We look for the biaxial strain in the (0001) plane at which SiGe2 (P3m1) has a density of 4.21 g/cm³. A result within 0.02 g/cm³ of this counts as a match. All runs use PBEsol in VASP 6.6.1. Only the following settings are open to us for calculations: 0, +1.5, +3 and +4.5 %. Any answer must come from one of these.

Our first calculation is at 0 %, and the result is 4.42 g/cm³. Let us use what we know from physics. The current value is too high, and stretching a crystal usually lowers its density. That points us toward +3 %, and the calculation gives 4.21 g/cm³. That result lies within the tolerance, and we can stop here. The search took two runs.